**Biaxial strain in the (001) plane and the volume per atom of LiInO2 (I4_1/amd): locating a target value**

Exercise: at which biaxial strain in the (001) plane does the volume per atom of LiInO2 (I4_1/amd) reach 11.32 Å³, within 0.01 Å³? We answer this with calculations using AM05 in SIESTA 5.4.2. A calculation is possible at -1.2, 0, +1.2 and +2.4 %, but at no other setting.

At 0 %, the first calculation gives 11.23 Å³. The value so far is too low. We know that stretching a crystal usually gives it more volume. So the next setting is +2.4 %, on the side this points to. It gives 11.43 Å³. The last two runs define a straight line. On it, the target lies at roughly +1.1 %. The closest setting we can use is +1.2 %, which gives 11.32 Å³. This meets the target of 11.32 Å³ within the tolerance. The search took three runs.